The question is which of 10 crystals that contain lanthanum has a formation energy of -1.037 eV/atom, within 0.100 eV/atom. I calculated the formation energy one candidate at a time with MACE-MPA-0 in MACE.

The table below gives the known mean atomic mass of each candidate.

```
candidate,structure,mean atomic mass (u)
LaMgPO,R-3m,53
LaMo6Se8,R-3,90
LaLu4Y3O12,Pm,65
Sr2LaTaP4,C2/m,77
LaAs2,Cmce,96
La3In,Cu3Au type,133
LaZn2InAs,P4/nmm,92
LaNi2As2,I4/mmm,81
LaLu2YO6,Pmn2_1,67
NaLaHf2O6,Imm2,61
```

I chose the next candidate using a trend from earlier results: for crystals that contain lanthanum, a higher mean atomic mass mostly means a higher formation energy.

I started with La3In, which gives -0.310 eV/atom. With the value too high, the next candidate is LaAs2, with a lower mean atomic mass (96 u). It yields -1.010 eV/atom. That matches -1.037 eV/atom, so this is the crystal I was after, found in two runs.